The task: find the strain along [010] under uniaxial stress that gives Ba2YTaF12 (C222) a transverse strain of −0.503 %, within 0.100 %. We calculate with PBEsol in VASP. The runs exist for -2, -1, +1 and +2 %, and for no other settings.

Run one uses −1 % and yields 0.466 %. Here a crystal that is stretched in one direction usually shrinks across it. Our result is too high, so +2 % is the sensible next step. It yields −1.021 %. A straight line through the last two runs reaches the target at about +1.0 %. The nearest available setting is +1 %. It gives −0.495 %. We are within the tolerance now, and the search stops after three runs.